At what pressure does the band gap of BN (R3m) reach 6.06 eV, to within 0.02 eV? We answer this with calculations using DD-r2SCANH in VASP. The crystal structures had been relaxed beforehand with r2SCAN+rVV10. The calculations can be carried out only at the following settings: 0, 1.5, 3 and 4.5 GPa.

A first calculation at 0 GPa yields 6.40 eV.

The opening run, at an extreme setting, gave too high a value. That leaves settings on a single side. Next is 3 GPa, with a result of 6.16 eV.

Drawing a straight line through the two most recent results, we expect the target near 4.3 GPa. We therefore run at 4.5 GPa, the closest setting to hand, and obtain 6.07 eV.

This is within the tolerance, so the search stops here.